**The mean nearest-neighbour distance of SnO2 (rutile) as a function of biaxial strain in the (110) plane**

The question here is which biaxial strain in the (110) plane gives SnO2 (rutile) a mean nearest-neighbour distance of 2.0677 Å, within 0.0010 Å, and we settled it with LDA calculations in SIESTA. Calculations are available only at -0.75, 0, +0.75 and +1.5 %, so the answer is limited to these settings.

At 0 %, the starting point, the result is 2.0633 Å. It is known that stretching a crystal usually moves its atoms apart. As the value so far is too low, the search turned to +1.5 %, where the result was 2.0763 Å. From a straight line through the two latest points, the target should lie at about +0.51 %. The closest setting, +0.75 %, gives 2.0706 Å. The search ends without a match. The settings 0 % and +0.75 % are neighbours, and the target of 2.0677 Å falls between their results, yet both miss the tolerance. The closest result, 2.0706 Å, comes from +0.75 %. Interpolating linearly between the two suggests about +0.45 %.